The question here is at which share of Cu replaced by Zn the density of SrCu5 (P6/mmm) reaches 7.32 g/cm³, within 0.04 g/cm³. We answer it with PBEsol calculations in the unnamed plane-wave code. Runs can be done at 0, 40, 60, 80 and 100 %, but not at any setting in between or beyond.

The first run, at 100 %, gives 6.46 g/cm³. Starting at one end of the range gave a value below what we want. From here the search can only go one way, so we try 80 %. The result is 6.61 g/cm³. That moved in the right direction without getting there, so we go on to 60 % and get 6.77 g/cm³.

We are getting closer but are not there yet. A run further on, at 40 %, gives 6.96 g/cm³. A straight line through the last two runs reaches the target at about 2 %. The nearest available setting is 0 %, which gives 7.32 g/cm³. That meets the target of 7.32 g/cm³. The search is complete after five runs.